# Screening crystals of two elements by minimum direct gap

Our search covers 12 crystals of two elements. The target is a minimum direct gap of 9.1 eV with a tolerance of 0.2 eV. Each step is one calculation with WC in PySCF 2.15.1. The crystal structures were relaxed beforehand with PBEsol, a different method from the one used for these values.

Each candidate comes with a known mean atomic mass, as listed here.

```
candidate	structure	mean atomic mass (u)
MgS	rock salt	28.2
SiO2	P4_2/mnm	20.0
BAs	zinc blende	42.9
SiO2	P6_222	20.0
AlSb	wurtzite	74.4
SiO2	P3_221	20.0
Si7Ge	Amm2	33.7
GeO2	P3_121	34.9
CdTe	zinc blende	120.0
ZnS	wurtzite	48.7
LiF	rock salt	13.0
GeO2	P4_2/mnm	34.9
```

We can make use of earlier results for crystals of two elements. In those, the mean atomic mass and the minimum direct gap mostly move in opposite directions, so a higher mean atomic mass points to a smaller minimum direct gap. First in line is GeO2 (P3_121). The calculated minimum direct gap is 3.4 eV. That is too low, so next we pick a crystal with a lower mean atomic mass: LiF, at 13.0 u. It gives 9.1 eV. We are now within the tolerance, so this is the crystal the search was meant to find.